For Zr4Al3C6 (P6_3/mmc), the density depends on the strain along [11-20] under uniaxial stress. Runs with PET-OMat-S in UPET are used to find where it equals 5.359 g/cm³, within 0.004 g/cm³. The available runs are limited to -1, 0, +1 and +2 %.

Starting at +2 %, we obtain 5.271 g/cm³. The value so far is too low. It is known that stretching a crystal usually lowers its density. The next setting is therefore 0 %, on the side this points to. It gives 5.330 g/cm³. A linear estimate from the last two runs puts the target near −1.0 %. We run at −1 %, the closest available setting, and obtain 5.360 g/cm³. This lies within the tolerance. The search ends here.